The task is to find a pressure for TaSbO5 (I4mm). At that pressure, the volume per atom should be 18.323 Å³, within 0.050 Å³. Calculations with PBE in GPAW 26.7.0 answer this. The settings at which a calculation may be performed are restricted to 0, 1.5, 3, 4.5 and 6 GPa.

A first calculation at 6 GPa gives 17.903 Å³.

So far the result was too low. It is known that pressure lowers the volume per atom. That pointed to 4.5 GPa as the next setting. The run gave 18.121 Å³.

A straight line through the last two runs reaches the target at about 3.1 GPa. The nearest available setting is 3 GPa. It gives 18.345 Å³.

This result is within the tolerance. In total the search used three runs.